A formation energy of -0.422 eV/atom, to within 0.040 eV/atom, is wanted from among 10 crystals of three elements. The formation energy is worked out in VASP 6.6.1 with r2SCAN, one crystal at a time.

Each candidate has a known mean nearest-neighbour distance from earlier calculations. They are as follows.

| candidate | mean nearest-neighbour distance (Å) |
|---|---|
| NiPt3Si4 (Cm) | 2.360 |
| Sr2ZnPt (R3m) | 2.895 |
| MgZn2Te3 (P3m1) | 2.669 |
| Ga3SbAs2 (P2/m) | 2.686 |
| HfAl2Ru (F-43m) | 2.725 |
| HfTaN2 (P-3m1) | 2.251 |
| Nb4AsP3 (Cm) | 2.548 |
| Sr6GeO8 (Fm-3m) | 2.272 |
| Cs3NaH4 (Pmmm) | 2.896 |
| Ta3NbC2 (C2/m) | 2.191 |

For crystals of three elements, earlier results link a larger mean nearest-neighbour distance with a higher formation energy in most cases. That trend steers the choice of candidate.

1. First candidate: Ga3SbAs2. It gives 0.013 eV/atom.
2. Since the value is too high, Nb4AsP3 is chosen for its smaller mean nearest-neighbour distance of 2.548 Å. Its result is -1.023 eV/atom.
3. A straight line through the last two results puts the target at a mean nearest-neighbour distance of about 2.628 Å. Of those left, MgZn2Te3 comes nearest (2.669 Å) and gives -0.714 eV/atom.

The search stops here without a result. The target was -0.422 eV/atom. Going by the rule and the values gathered, the mean nearest-neighbour distance should lie between 2.669 Å and 2.686 Å, yet no candidate still to be tried falls within those bounds. MgZn2Te3 came closest, at -0.714 eV/atom.